Which of these 11 crystals that contain zinc comes to a mean nearest-neighbour distance of 2.3365 Å within 0.0200 Å? Candidates are taken one at a time, with LDA calculations in CP2K. The mean atomic mass of every candidate is already known and is listed below.

```
candidate         structure  mean atomic mass (u)
Mg2ZnCl6               C2/m                  36.3
ZnHgSeS                 R3m                  94.3
Mg2ZnO3              I4/mmm                  27.0
ZnSiGe2Te2              R3m                  82.3
MgZnO2                P-6m2                  30.4
Zn3Al3Sb2AsSe3           Cm                  69.4
MgZnS2                P-4m2                  38.5
ZnSe            zinc blende                  72.2
ZnHg3Te2Se2              Cm                 135.0
Ca3ZnO4               Pm-3m                  31.2
ZnCu              CsCl type                  64.5
```

Among crystals that contain zinc, a higher mean atomic mass has mostly gone with a larger mean nearest-neighbour distance in earlier results. The search uses this as a guide.

We begin with Ca3ZnO4. Its mean nearest-neighbour distance is calculated as 2.3099 Å. The value falls short, so we pick MgZnS2, with a higher mean atomic mass of 38.5 u. Result: 2.3441 Å. That matches the target of 2.3365 Å. Search closed after two runs.